**Finding the right band gap among films that contain boron**

Here we search 10 films that contain boron for a band gap of 2.527 eV. The tolerance is 0.100 eV. We calculate one candidate after the other with PBE in VASP. We already know the mean nearest-neighbour distance of each candidate from earlier calculations:

| candidate | crystal structure | film | mean nearest-neighbour distance (Å) |
|---|---|---|---|
| ZrTaB2(10-10) | R-3m | 4.8 Å | 2.0953 |
| AlBN2(11-20) | – | 9 Å, N at the surface | 1.5977 |
| B2AsN(010) | Cm | 4.2 Å | 1.5862 |
| CaB6(110) | Pm-3m | 8.8 Å | 1.8543 |
| B3AsN2(100) | Imm2 | 5.7 Å | 1.5347 |
| Fe5B3P2(001) | – | 7 Å, P at the surface | 2.0274 |
| AlCo2B(110) | – | 8 Å, B at the surface | 2.1951 |
| YFe2B2(100) | I4/mmm | 7.2 Å | 2.0802 |
| Al3B3SbN5(11-20) | – | 9 Å, Sb at the surface | 1.6678 |
| Al5B5Sb2N8(11-20) | – | 7 Å, Sb at the surface | 1.6871 |

Earlier results for films that contain boron show that those with a larger mean nearest-neighbour distance mostly have a smaller band gap. We use this to guide the choice. First up is Fe5B3P2(001), with a band gap of 0.000 eV. This is too low, so we go to a crystal with a smaller mean nearest-neighbour distance. That is B3AsN2(100), with 1.5347 Å. Its result is 2.602 eV. The search is over after two runs: this crystal is the one we were looking for.